**Screening crystals that contain indium for a set elastic constant C13**

This search runs through 12 crystals that contain indium, one MACE-MPA-0 calculation in MACE at a time, until an elastic constant C13 of 22.03 GPa, within 2.00 GPa, turns up. The table below shows the mean nearest-neighbour distance of every candidate, taken from earlier calculations.

<table>
<tr><th>candidate</th><th>structure</th><th>mean nearest-neighbour distance (Å)</th></tr>
<tr><td>Sc6InN7</td><td>R-3m</td><td>2.26</td></tr>
<tr><td>InBiC3N6</td><td>R3c</td><td>1.43</td></tr>
<tr><td>GaInSb2</td><td>R3m</td><td>2.73</td></tr>
<tr><td>GaInAg2S4</td><td>I-42m</td><td>2.41</td></tr>
<tr><td>Ti4In2CN</td><td>P-3m1</td><td>2.34</td></tr>
<tr><td>La2InBiO6</td><td>P-6m2</td><td>2.27</td></tr>
<tr><td>LiLaIn6</td><td>P4/mmm</td><td>3.21</td></tr>
<tr><td>LiInSe</td><td>P4/mmm</td><td>2.71</td></tr>
<tr><td>In2CdSe4</td><td>I-4</td><td>2.65</td></tr>
<tr><td>In4SiPb</td><td>R3m</td><td>2.95</td></tr>
<tr><td>InSn3</td><td>I-42d</td><td>3.06</td></tr>
<tr><td>AlIn3N4</td><td>R-3m</td><td>2.26</td></tr>
</table>

Earlier results for crystals that contain indium show that those with a larger mean nearest-neighbour distance mostly have a lower elastic constant C13. This trend guides the choice of candidates.

The first candidate is LiInSe, and its elastic constant C13 comes out at 1.52 GPa. To raise the value, we try GaInAg2S4, with a mean nearest-neighbour distance of 2.41 Å, which is smaller. It returns 47.04 GPa. Drawing a straight line through the latest two points, we expect the target at a mean nearest-neighbour distance of about 2.57 Å. In2CdSe4, with 2.65 Å, is the nearest choice and returns 22.14 GPa. With that, the search finds its crystal and ends.